At which biaxial strain in the (001) plane does the strain normal to the plane of SrCa2F6 (I4/mmm) come to -0.8 %, within 0.1 %? This is determined with r2SCAN+D3(BJ) in the unnamed code. No settings other than -2, -1, +1 and +2 % were considered in the runs.

A first run at -1 % gives 0.6 %. It is known that a crystal that is stretched in a plane usually gets thinner across it. As the current value is too high, +1 % is run next and gives -0.6 %.

The change was in the right direction but too small. A run further on, at +2 %, gives -1.2 %. The target of -0.8 % falls between the results for +1 % and +2 %, which are adjacent settings, yet neither result is within the tolerance. +1 % comes closest, at -0.6 %. A straight line between the two results gives about +1.3 %.